We seek the biaxial strain in the (100) plane at which the density of AlCuTe2 (I-42d) comes to 5.246 g/cm³, within 0.010 g/cm³. Each run is a calculation with r2SCAN in the unnamed plane-wave code. The available runs are limited to -3, -1.5, 0, +1.5 and +3 %.

Starting at -3 %, we obtain 5.389 g/cm³.

At this stage the value is too high. Because stretching a crystal usually lowers its density, the search moves to -1.5 %. The result is 5.311 g/cm³.

By a linear estimate, the target lies at about -0.3 %. The closest setting we can use is 0 %, which gives 5.239 g/cm³.

The tolerance is satisfied. The search therefore ends.

All of these runs are collected in the following table. They appear in the order in which they were carried out.

| strain (%) | density (g/cm³) |
|---|---|
| -3 | 5.389 |
| -1.5 | 5.311 |
| 0 | 5.239 |